In this exercise we ask at which share of Ge replaced by Si the density of VMoGe4 (Cmme) reaches 5.42 g/cm³, within 0.10 g/cm³. We answer it with BEEF-vdW calculations in VASP. Only the settings 0, 25, 50, 87.5 and 100 % are open to us, so we work with these.

The first run, at 50 %, gives 6.82 g/cm³.

Too high so far. To see which way the value moves, we make a second run at 100 %, which gives 5.45 g/cm³.

That is close enough to the target of 5.42 g/cm³, and we can stop.